The task is to find which of 9 crystals that contain aluminium has a maximum zone-centre phonon frequency without LO shift of 322.8 cm⁻¹, within 5.0 cm⁻¹. We calculate the maximum zone-centre phonon frequency without LO shift for one candidate at a time with PBEsol in GPAW.

The following table gives the known mean atomic mass for each candidate.

| candidate | mean atomic mass (u) |
|---|---|
| AlInAs2 (P3m1) | 72.91 |
| Li2AlPd (F-43m) | 36.82 |
| Al3InSb4 (Amm2) | 85.35 |
| MnCr3AlGa (P4mm) | 51.27 |
| AlGaNiRu (P4mm) | 64.12 |
| NaAlH4 (I4_1/a) | 9.00 |
| AlGa2Bi3 (I-4m2) | 132.23 |
| Al6Ru (R-3) | 37.57 |
| VAlCo2 (Heusler) | 48.95 |

For crystals that contain aluminium, earlier results suggest that the mean atomic mass and the maximum zone-centre phonon frequency without LO shift move in opposite directions: a higher mean atomic mass mostly means a lower maximum zone-centre phonon frequency without LO shift. The choice of candidate follows this rule.

First we calculate NaAlH4 and get 1748.9 cm⁻¹.

Too high. We pick AlGa2Bi3, whose mean atomic mass is higher at 132.23 u, and obtain 292.5 cm⁻¹.

To bring the result up, we choose Al3InSb4, whose mean atomic mass of 85.35 u is lower. Its result is 322.8 cm⁻¹.

That matches the target within the tolerance, and the search ends with this crystal.